For HfNb2CN2 (P3m1), the biaxial strain in the (11-20) plane giving a density of 10.443 g/cm³ within 0.030 g/cm³ is located by calculations with PBEsol in VASP 6.6.1. Calculations are available only at the following settings: -2, -1, 0, +1 and +2 %.

Run 1 is made at 0 % and gives 10.187 g/cm³. It is known that stretching a crystal usually lowers its density. As the value was too low, the search moved to -1 %, and the result was 10.317 g/cm³. The linear estimate from the last two runs is about -2.0 %. The run is made at -2 %, the nearest available setting, and gives 10.448 g/cm³. This is within the tolerance, and the search was stopped after three runs.